At which biaxial strain in the (0001) plane does Cd4TeSe2S (P3m1) attain a mean nearest-neighbour distance of 2.601 Å, within 0.002 Å? PBEsol calculations in VASP address this. The accessible settings are limited to -2, -1, 0, +1 and +2 %.

At 0 %, the initial calculation yields 2.618 Å. At this stage the result is too high. It is known that stretching a crystal usually moves its atoms apart. The search therefore moves to -1 %, which yields 2.610 Å.

Next comes -2 %, the setting closest to the linear estimate of about -2.1 %. It gives 2.602 Å. The result agrees with the target of 2.601 Å within the tolerance, and the search is complete.

All runs described above are listed below in the order in which they were performed.

| strain (%) | mean nearest-neighbour distance (Å) |
|---|---|
| 0 | 2.618 |
| -1 | 2.610 |
| -2 | 2.602 |